Adjusting the biaxial strain in the (10-10) plane to obtain the required density of states near the Fermi level in Zr (hcp)

Using CP2K with PBE, a series of runs is made to locate the biaxial strain in the (10-10) plane at which the density of states near the Fermi level of Zr (hcp) matches 1.10 states/eV per atom to within 0.01 states/eV per atom. Runs may be carried out at 0, +1, +2 and +3 %, and at no other settings.

The first run, at 0 %, gives 1.02 states/eV per atom.

The first run was made at one end of the range of settings, and its value came out too low. Only settings on one side of it therefore remain, so +2 % was run next, giving 1.09 states/eV per atom. This falls within tolerance, so the search is complete after two runs.